Which of 10 films that contain germanium has a work function of 4.40 eV, to within 0.03 eV? We calculate the work function one candidate at a time with r2SCAN in VASP.

Earlier calculations give the mean nearest-neighbour distance for every candidate, as listed here.

```
candidate,crystal structure,film,mean nearest-neighbour distance (Å)
NiPtGe2(100),Pmn2_1,7.2 Å,2.3827
TiPdGe(10-10),P-62m,13.2 Å,2.5472
Na6ZnGe2(010),C2/m,7.8 Å,2.7672
LiPd2Ge(110),Heusler,10.6 Å,2.5573
ZnRu2Ge(110),P4/mmm,4.2 Å,2.5817
CaPd2Ge2(100),I4/mmm,8.5 Å,2.5844
NiPdGe2(100),Pmn2_1,5.3 Å,2.3565
TaGe2(0001),P6_222,6.7 Å,2.6259
Si2GeC5(010),Cm,7.5 Å,1.6767
Ni3Ge(111),Cu3Au type,6.1 Å,2.4648
```

For films that contain germanium, earlier results suggest that as the mean nearest-neighbour distance rises, the work function tends to fall. That helps in choosing which candidate to try.

For LiPd2Ge(110), the first candidate, the work function is 4.17 eV.

That falls short. A crystal with a smaller mean nearest-neighbour distance is next, namely Ni3Ge(111) at 2.4648 Å, giving 4.87 eV.

From the last two results, a linear estimate suggests a mean nearest-neighbour distance of about 2.5269 Å. We take TiPdGe(10-10), the nearest remaining crystal at 2.5472 Å, and get 4.39 eV.

This crystal meets the target of 4.40 eV, so the search stops after three runs.